Aim: find which of 9 crystals that contain calcium reaches a transverse speed of sound of 3.7 km/s, give or take 0.1 km/s. Method PBE, program VASP, one crystal at a time.

I collect the volume per atom of each candidate from earlier calculations in the table below.

<table>
<tr><th>candidate</th><th>structure</th><th>volume per atom (Å³)</th></tr>
<tr><td>Ba3CaH8</td><td>Pm-3m</td><td>18.97</td></tr>
<tr><td>SrCa3</td><td>Cu3Au type</td><td>45.17</td></tr>
<tr><td>Ca2ZnCdS4</td><td>P4/mmm</td><td>21.32</td></tr>
<tr><td>Ca6AsPCl6</td><td>P4/mmm</td><td>27.13</td></tr>
<tr><td>Ca6BiPCl6</td><td>P4/mmm</td><td>29.05</td></tr>
<tr><td>CaTaO3</td><td>cubic perovskite</td><td>13.05</td></tr>
<tr><td>CaCuO2</td><td>P4/mmm</td><td>12.10</td></tr>
<tr><td>Ca2FeH6</td><td>Fm-3m</td><td>9.62</td></tr>
<tr><td>Ca6SbPCl6</td><td>P4/mmm</td><td>28.62</td></tr>
</table>

Earlier results for crystals that contain calcium show that those with a larger volume per atom mostly have a lower transverse speed of sound. I use this to choose the next candidate. I start with Ca2ZnCdS4: 3.1 km/s. Below target, so I go to CaCuO2, with a smaller volume per atom of 12.10 Å³, and get 3.7 km/s. This is the crystal sought. Search finished after two runs.